A formation energy of -0.26 eV/atom, with a tolerance of 0.03 eV/atom, is to be found among 10 crystals of space group I-4m2 that contain selenium. Each candidate is calculated separately with SevenNet-l3i5 in SevenNet. From earlier calculations, mean nearest-neighbour distance is available for every candidate and is given in the table below.

```
candidate	mean nearest-neighbour distance (Å)
GeBi2Se4	2.8767
MgCd2Se2S	2.5914
Zn4CdSe5	2.5098
CdHg2Te2Se	2.8092
MgZn2Se3	2.5099
GeSb2Se4	2.8349
ZnCd2Se2S	2.5404
MgHg2Te2Se	2.7848
Cd2HgSe2S	2.6427
GeSb2Te2Se2	2.8748
```

For crystals of space group I-4m2 that contain selenium, earlier results show that a larger mean nearest-neighbour distance mostly goes with a higher formation energy. This was used to guide the choice.

GeSb2Se4 was calculated first and gives -0.18 eV/atom. This is too high, so a crystal with a smaller mean nearest-neighbour distance is taken next: MgHg2Te2Se, with a mean nearest-neighbour distance of 2.7848 Å. It gives -0.41 eV/atom. From a straight line through the two most recent results, a mean nearest-neighbour distance of about 2.8175 Å is expected to meet the target. CdHg2Te2Se, with 2.8092 Å, is nearest among those left and yields -0.28 eV/atom. The result lies within tolerance, so this is the crystal being searched for.